Among 8 crystals that contain rhodium, we look for one with a bulk modulus of 76.2 GPa, to within 6.0 GPa. Each candidate is calculated in turn, with PET-MAD-S 1.6 in UPET. Earlier calculations give us the formation energy of every candidate, listed below.

| candidate | structure | formation energy (eV/atom) |
|---|---|---|
| Al3Rh | Cu3Au type | −0.54 |
| TiAl2Rh | P3m1 | −0.42 |
| Pt5Rh | P4/mmm | −0.02 |
| NbV3Rh12 | Im-3m | −0.45 |
| Rb2LiRhF6 | P-3m1 | −2.66 |
| AlRh7 | Fm-3m | −0.28 |
| Th3Al2GaRh3 | Amm2 | −0.98 |
| Al5RhW2 | P4/mmm | −0.14 |

Among crystals that contain rhodium, a higher formation energy mostly goes with a higher bulk modulus, according to earlier results. That helps us pick the next candidate.

Our first calculation, for Pt5Rh, gives 221.1 GPa. Too high, so we move to a lower formation energy and try Th3Al2GaRh3 (−0.98 eV/atom), which gives 110.4 GPa. Since the result is above the target, we pick Rb2LiRhF6, with a lower formation energy of −2.66 eV/atom. Result: 29.7 GPa. Let's close this search. Our rule and the runs so far tell us the right crystal should sit between −2.66 eV/atom and −0.98 eV/atom in formation energy. There is no remaining candidate in that interval. Of everything we computed, Th3Al2GaRh3 came closest, with 110.4 GPa.